Sought is the strain along [1-100] under uniaxial stress that brings the density of HfS2 (CdI2 type) to 6.162 g/cm³, to within 0.008 g/cm³, as calculated with PBE+D3(BJ) in VASP. Runs can be done only at -2, -1, 0, +1 and +2 %.

To begin, −2 % is tried, giving 6.327 g/cm³. Here the value is too high. It is known that stretching a crystal usually lowers its density, so −1 % is chosen next. The run gives 6.284 g/cm³. The straight line through the last two points meets the target near +1.8 %. Next, then, is +2 %, with 6.162 g/cm³. That result is close enough to the target of 6.162 g/cm³, and the search stops after three runs.